Using VASP with r2SCAN, we search for the thickness of a hydrogen-capped film with (11-20) faces at which the minimum direct gap of Si3Sn (P3m1) equals 1.83 eV within 0.08 eV. The set of available settings is limited to 4, 6, 8 and 10 Å.

At 4 Å, the first calculation gives 3.33 eV. At the extreme setting the value is too high. With no setting further out to try, the search has to continue on the opposite side, and 8 Å is the next candidate. Its result is 2.16 eV. That moved the value the right way, though not far enough. Going further, to 10 Å, gives 1.80 eV. This is within the tolerance, so the search stops here.